The Debye temperature of ScNi5 (P6/mmm) is to be brought to 252 K, with a tolerance of 2 K, by varying the share of Ni replaced by Pt. All values are obtained from MACE-MPA-0 calculations in MACE 0.3.16. Only a limited set of settings is available for the calculations, namely 20, 60, 80 and 100 %.

The search is begun at 100 %, where 247 K is found. The first run was made at the extreme setting, and the value obtained is too low. Only settings on one side remain, so 60 % is taken next. It gives 286 K.

The target is seen to lie between the results at 60 % and 100 %, so 80 %, which lies between them, is tried next. It gives 258 K. The target of 252 K cannot be met with the available settings. It falls between the results for the adjacent settings 80 % and 100 %, neither of which is close enough. The setting 100 % is the nearest, with 247 K. By straight-line interpolation, the target would be reached at about 91 %.

All runs described above are listed below in the order in which they were carried out.

```
share replaced (%)  elastic Debye temperature (K)
100                                           247
60                                            286
80                                            258
```